## The strain along [0001] under uniaxial stress at which Si7PbC8 (P3m1) reaches a target mean nearest-neighbour distance

We look for the strain along [0001] under uniaxial stress that brings the mean nearest-neighbour distance of Si7PbC8 (P3m1) to 1.918 Å within 0.001 Å, using GFN1-xTB in tblite 0.8.0. Only -3, -2, -1 and 0 % are available as settings for the runs.

The first run, at −1 %, gives 1.934 Å.

We know that stretching a crystal usually moves its atoms apart. With the current value too high, this points to −2 %, which yields 1.925 Å.

A linear estimate puts the target at about −2.8 %. The closest available setting is −3 %, which yields 1.917 Å.

That is close enough to the target 1.918 Å, and the search ends. It takes three runs in total.